Mean nearest-neighbour distance across crystals of two elements: a screening study

Which of the 8 crystals of two elements reaches a mean nearest-neighbour distance of 2.9514 Å, within 0.0400 Å? To answer this, PET-MAD-S 1.6 calculations in UPET 0.3.1 are run for one candidate at a time.

Known in advance, the mean atomic mass of the candidates is shown below.

```
candidate  structure  mean atomic mass (u)
VO         rock salt                    33
W3Mo           Fm-3m                   162
Nb2C            Pnma                    66
Nb2O5           Pbam                    38
MgN2          I4/mmm                    17
Li3In         I4/mmm                    34
Sc2In       P6_3/mmc                    68
Si4Ge           Imma                    37
```

The choice draws on earlier results for crystals of two elements: those with a higher mean atomic mass mostly show a larger mean nearest-neighbour distance. For MgN2, the first candidate, the mean nearest-neighbour distance comes out as 1.5108 Å. This is too low, so a crystal with a higher mean atomic mass is next: Sc2In, with 68 u. It gives 2.9903 Å. Thus the crystal being looked for is found after two runs.